**Finding the strain along [001] under uniaxial stress that gives AlInO3 (Cm) its desired band gap**

The aim here is to find the strain along [001] under uniaxial stress at which AlInO3 (Cm) attains a band gap of 1.752 eV, to within 0.006 eV. The answer comes from calculations with PBE, run in VASP. Within this study, a crystal can be computed at -2.25, -1.5, -0.75 and 0 % only.

The first run, at 0 %, gives 1.626 eV. The search began at the very edge of the available settings, and that first result fell short. The next step was therefore −0.75 %, and it produced 1.668 eV. On a linear estimate from the last two runs, the target lies near −2.25 %. The nearest setting on offer is −2.25 %, with a result of 1.751 eV. That is close enough to the target of 1.752 eV, so the search stops after three runs.